# TiAl2PbO6 (I-42m): setting the minimum direct gap by pressure

This brief seeks the pressure that brings the minimum direct gap of TiAl2PbO6 (I-42m) to 1.288 eV within 0.010 eV, using PBE in VASP. Only the following settings can be calculated: 0, 5, 10, 15 and 20 GPa.

The first run, at 0 GPa, gives 1.450 eV. The first run used a setting at one end of the available range, and its value was too high. Only settings on one side therefore remain, and the next is 10 GPa, which gives 1.291 eV. That is close enough to 1.288 eV, and the search finishes here.